Finding the share of Te replaced by Se that gives IrTe2 (C2/m) the wanted mean nearest-neighbour distance

The aim is to locate the share of Te replaced by Se for which IrTe2 (C2/m) has a mean nearest-neighbour distance of 2.555 Å, accurate to 0.020 Å, and UPET calculations at the PET-MAD-S 1.6 level serve this purpose. In practice this question can only be addressed at 0, 16.7, 66.7, 83.3 and 100 %, since these are the only settings at which runs are possible.

At 0 %, the initial calculation yields 2.643 Å. A value that is too high at the very end of the range leaves only the settings on one side to be tried, and the search accordingly moved to 16.7 %, where the result was 2.609 Å.

On a linear estimate the target lies at about 43 %, and at 66.7 %, the nearest setting available, one obtains 2.519 Å. The search ended without a suitable setting. The target of 2.555 Å lies between the results for 16.7 % and 66.7 %, which are neighbours among the available settings, but neither falls within the tolerance. The closer of the two is 66.7 %, with 2.519 Å, and a straight line between the two results reaches the target at about 47 %.

Each of the calculations discussed above is listed in the table that follows, in the order in which it was run.

```
share replaced (%)  mean nearest-neighbour distance (Å)
0                                                 2.643
16.7                                              2.609
66.7                                              2.519
```